Searching crystals that contain iron for a given density

To find a crystal with a density of 5.3 g/cm³, within 0.2 g/cm³, candidates from a set of 11 crystals that contain iron are calculated one by one. The calculations use PBEsol in Quantum ESPRESSO.

Each candidate's mean atomic mass was available from the start and is listed below.

| candidate | structure | mean atomic mass (u) |
|---|---|---|
| VFeO3 | R3c | 31.0 |
| Fe3NiP | Pm-3m | 51.4 |
| LaAlFe2O6 | R32 | 37.4 |
| Fe2CoCu3Pt2 | Pmm2 | 93.9 |
| FeO | rock salt | 35.9 |
| Fe2TeSe | P-6m2 | 79.6 |
| Sr2CrFeSe6 | Fm-3m | 75.7 |
| VAlFe2 | Heusler | 47.4 |
| MnFeNi9Pt | P3m1 | 69.5 |
| V6FeNi | Pm-3 | 52.5 |
| Fe3Si | Fm-3m | 48.9 |

The choice of candidates is guided by earlier results for crystals that contain iron. In these, a higher mean atomic mass has mostly come with a higher density.

First, Fe3NiP is calculated. Its density is 6.3 g/cm³. The last result is too high, so a crystal with a lower mean atomic mass is next: LaAlFe2O6, whose mean atomic mass is 37.4 u. It gives 6.0 g/cm³. That is above the target. The next candidate therefore has a lower mean atomic mass: VFeO3, at 31.0 u, which gives 5.3 g/cm³. This crystal meets the target of 5.3 g/cm³, which ends the search.